## Setting the width of the top valence band of SiC (P6_3mc) by isotropic strain

At what isotropic strain does the width of the top valence band of SiC (P6_3mc) reach 2.59 eV, within 0.01 eV? Calculations with LDA in the unnamed plane-wave code answer this. The choice of setting is limited to -3, -2.25, -1.5 and 0 %.

Start at -1.5 %. This gives 2.55 eV. The value is too low. One run cannot tell the direction. We try -3 % next and get 2.62 eV.

The linear estimate from the last two runs is about -2.36 %. We take -2.25 %, the nearest available, and obtain 2.59 eV. The target is 2.59 eV, and this result lies within the tolerance. We stop here.